At what share of Ag replaced by In does YAg (CsCl type) reach a density of 7.13 g/cm³, to within 0.02 g/cm³? Calculations with PET-OMAD-S in UPET answer this. We can run calculations at 0, 33.3, 66.7 and 100 % and at no other settings.

The search begins with a run at 66.7 %, giving 6.75 g/cm³. That falls short of the target. To find out which way to go, we add a run at 100 %, and it gives 6.65 g/cm³. The result moved away from the target, so 33.3 %, in the opposite direction, is next. It yields 6.93 g/cm³. The direction was right but the step too short. A run further on, at 0 %, gives 7.12 g/cm³. That meets the target: at 0 %, the value is 7.12 g/cm³, close enough to 7.13 g/cm³, after four runs in all.